At which pressure does the lattice parameter c of Si6GeSn (R3m) reach 9.72 Å, within 0.01 Å? PBE calculations in VASP are used to find out. No settings other than 0, 1, 2 and 3 GPa can be run.

We start at 0 GPa and obtain 9.76 Å. The search moves to 2 GPa, because the value is too high and pressure usually shortens the lattice parameters. The result there is 9.67 Å. A straight line through the last two runs reaches the target at about 0.9 GPa. The nearest available setting is 1 GPa, which gives 9.71 Å. This meets the target within the tolerance, which ends the search.